Among 11 crystals that contain oxygen, we look for one whose shear modulus comes to 47.41 GPa, allowing 5.00 GPa. The shear modulus is obtained with LDA in SIESTA, candidate by candidate. Earlier calculations give the formation energy of each candidate, as listed in the following table.

```
candidate         structure  formation energy (eV/atom)
LiTaO2             P6_3/mmc                      -2.849
ReW2O9                 Cmmm                      -2.378
ZrGeO4                 Cmmm                      -2.820
SrGeO3     cubic perovskite                      -2.658
CaAg2GeO4             I-42m                      -1.604
Sr2TiIrO6            P4/mmm                      -2.939
WO3               ReO3 type                      -2.518
BaPbO3                 Imma                      -2.061
ScTaPb2O6            P4/mmm                      -2.775
TiBiO3     cubic perovskite                      -2.422
CuO                P4_2/mmc                      -0.800
```

In the search that follows, one guide is the trend seen earlier for crystals that contain oxygen: where the formation energy is higher, the shear modulus is mostly lower. The search starts with CaAg2GeO4. Its shear modulus is 10.35 GPa. Below the target as it is, this result calls for a crystal with a lower formation energy. The choice falls on BaPbO3, with -2.061 eV/atom, which gives 33.39 GPa. According to a straight line through the two most recent results, the target corresponds to a formation energy of about -2.339 eV/atom. Of the crystals not yet calculated, ReW2O9, with -2.378 eV/atom, lies nearest, and it gives 135.68 GPa. In this case the search yields no crystal that meets the requirement. According to the calculations and the rule that directed the choice of candidates, the formation energy sought lies between -2.378 eV/atom and -2.061 eV/atom. None of the untried crystals has a value there. The closest of the results, 33.39 GPa, was obtained for BaPbO3 in the course of three runs.